## Finding the biaxial strain in the (001) plane at which Na2PtO2 (Immm) reaches a target mean nearest-neighbour distance

Using PBE in VASP, we search for the biaxial strain in the (001) plane at which the mean nearest-neighbour distance of Na2PtO2 (Immm) equals 2.196 Å within 0.003 Å. The available runs cover -2.4, -1.2, 0, +1.2 and +2.4 %, and no other settings.

We start at 0 % and get 2.180 Å. At this point the result is too low, and stretching a crystal usually moves its atoms apart. The search therefore continues with +2.4 %, which yields 2.206 Å. Fitting a straight line through the last two runs gives about +1.5 % for the target. The next run is therefore at +1.2 %, the nearest available setting, and gives 2.195 Å. That meets the target of 2.196 Å within the tolerance, and the search ends.

To keep track, every run mentioned above is listed here in the order in which it was made.

| strain (%) | mean nearest-neighbour distance (Å) |
|---|---|
| 0 | 2.180 |
| 2.4 | 2.206 |
| 1.2 | 2.195 |